Calculations with PBE, done in VASP 6.6.1, are used to find the biaxial strain in the (11-20) plane at which the minimum direct gap of SiSbAsO7 (P6_3) comes to 2.03 eV, within a tolerance of 0.01 eV. For reference, the available settings are 0, +0.8, +1.6 and +2.4 %, and no others.

At +2.4 %, the first calculation yields 1.86 eV.

Since the first run already used the outermost setting and fell short, only one side of the range is left to try. With +0.8 %, the value comes out at 2.03 eV.

This lies within the tolerance, so the search ends after two runs.